## Identifying a crystal among films with (010) faces with a required electron affinity

Which of 14 films with (010) faces has an electron affinity of 3.7 eV, within 0.1 eV? The electron affinity is calculated for one candidate at a time with r2SCAN in VASP 6.6.1. Previous calculations give the following band gaps for the candidates.

| candidate | crystal structure | film | band gap (eV) |
|---|---|---|---|
| Nb2O5(010) | Pmmn | 6.4 Å | 2.34 |
| GeSnTe2(010) | Cm | 10.7 Å | 0.76 |
| CsGeBr2Cl(010) | Cm | 8.0 Å | 3.48 |
| Zn2BeSeS2(010) | Imm2 | 11.1 Å | 3.18 |
| YAl2GaN4(010) | C2/m | 6.1 Å | 1.43 |
| AlGaIn2Sb4(010) | Cm | 9.1 Å | 0.99 |
| TiGeO4(010) | Cmmm | 9.6 Å | 1.17 |
| CaAl2O4(010) | P2_1/m | 3.8 Å | 4.31 |
| ZnCdSeS(010) | Pmc2_1 | 21.1 Å | 1.74 |
| KClO3(010) | P2_1/m | 11.2 Å | 5.74 |
| BeCd4Te3Se2(010) | Cm | 4.3 Å | 2.54 |
| In5Sb2AsP2(010) | Cm | 4.4 Å | 1.76 |
| ScAlIn2N4(010) | Cm | 5.1 Å | 1.21 |
| IrAs2(010) | P2_1/c | 6.1 Å | 0.56 |

Among films with (010) faces, a larger band gap has in earlier results mostly gone together with a smaller electron affinity. The search makes use of this tendency.

1. For the first candidate, IrAs2(010), the electron affinity comes out as 4.6 eV.
2. Since the value exceeds the target, the next candidate has a larger band gap. This is YAl2GaN4(010) (1.43 eV), which yields 2.4 eV.
3. A straight line through the last two results puts the target at a band gap of about 0.92 eV. Of the remaining candidates, AlGaIn2Sb4(010) comes closest (0.99 eV), and it gives 3.9 eV.
4. A linear estimate places the target at a band gap of about 1.05 eV. The closest remaining choice, TiGeO4(010) with 1.17 eV, returns 6.6 eV.
5. TiGeO4(010) does not follow the expected trend: its result lies further from the target. This shows that band gap is not all that counts. The search continues. Being too high, the last result points to a larger band gap. ScAlIn2N4(010), with 1.21 eV, is calculated next and gives 3.7 eV.

This is the crystal that was sought, and the search ends here.